One at a time, 13 crystals of space group C2/m that contain nickel are calculated with PBEsol in SIESTA until one gives a degree of spin polarisation near the Fermi level of 66.3 % within 2.0 %. Geometry relaxation had been carried out with PBE before these calculations. Known values of mean atomic mass for all candidates are given in the following table.

| candidate | mean atomic mass (u) |
|---|---|
| Fe4Ni3Pt | 74.32 |
| Ni3Pd2 | 77.78 |
| MnNi2Pt | 91.85 |
| NiPt | 126.89 |
| Ni3Pt | 92.79 |
| CoNiPd2O4 | 49.31 |
| Fe2Ni3 | 57.55 |
| Ni3Pt2 | 113.25 |
| Fe3CoNi2 | 57.31 |
| FeNi2Pt | 92.08 |
| Fe3Ni2 | 56.98 |
| MnNiPd2O4 | 48.81 |
| CoNi2Pt | 92.85 |

The choice of candidates relies on a trend from earlier results for crystals of space group C2/m that contain nickel: a higher mean atomic mass mostly goes with a higher degree of spin polarisation near the Fermi level.

1. The calculation for Ni3Pt comes first and returns 73.8 %.
2. A lower mean atomic mass is needed, and Ni3Pd2 (77.78 u) is calculated next, returning 81.4 %.
3. The result for Ni3Pd2 moved away from the target, against the rule of thumb, so mean atomic mass is not the only factor. The search continues. Next is Fe2Ni3, whose mean atomic mass of 57.55 u is lower. Its result is 66.9 %.

Since this agrees with the target of 66.3 %, the search ends with this crystal.